Searching films with (110) faces that contain oxygen for a wanted ionisation energy

Among 9 films with (110) faces that contain oxygen, which one reaches an ionisation energy of 8.26 eV, to within 0.20 eV? Candidates are calculated one by one with r2SCAN in VASP 6.6.1. The crystal structures had been relaxed with PBE before these calculations. Below, the candidates are listed with their band gap, taken from earlier calculations.

| candidate | crystal structure | film | band gap (eV) |
|---|---|---|---|
| Mg2As2O7(110) | C2/m | 5.2 Å | 3.8 |
| CaV2O6(110) | C2/m | 6.9 Å | 3.1 |
| GdO(110) | zinc blende | 7.6 Å | 0.4 |
| CaO(110) | rock salt | 13.7 Å | 2.7 |
| HfSiO4(110) | I4_1/amd | 4.7 Å | 4.4 |
| Mg3Zn2O5(110) | I4/mmm | 8.6 Å | 2.6 |
| V2Mn2O7(110) | C2/m | 15.3 Å | 0.8 |
| Ge2N2O(110) | – | 9 Å, N at the surface | 2.1 |
| LiGaO2(110) | P4/mmm | 6.4 Å | 1.0 |

Among films with (110) faces that contain oxygen, the band gap and the ionisation energy have mostly risen together in earlier results: where the band gap is larger, the ionisation energy is usually higher. The search uses this as a guide. The first candidate is LiGaO2(110), and its ionisation energy comes out as 5.87 eV. Below target. The next choice is CaO(110), with a larger band gap of 2.7 eV, giving 3.79 eV. Against the tendency, CaO(110) moved the value away from the target. Band gap is clearly not all that counts. I continue. Since the value is too low, a larger band gap is needed. HfSiO4(110) has 4.4 eV and gives 8.22 eV. The search is complete after three runs, since this crystal is the one that was looked for.